Finding the biaxial strain in the (001) plane at which ZrIr3 (Cu3Au type) reaches a given density

The question is at which biaxial strain in the (001) plane the density of ZrIr3 (Cu3Au type) reaches 17.28 g/cm³, within 0.01 g/cm³. I answered it with MACE-MPA-0 calculations in MACE. Settings other than -0.5, 0, +0.5 and +1 % cannot be run.

Starting at −0.5 % gives 17.55 g/cm³. The value so far is too high. Since stretching a crystal usually lowers its density, the next run was 0 %, which gave 17.46 g/cm³. The linear estimate from the last two runs is about +1.00 %. The closest setting available is +1 %, giving 17.28 g/cm³. This meets the target of 17.28 g/cm³ within the tolerance, and the search stops after three runs.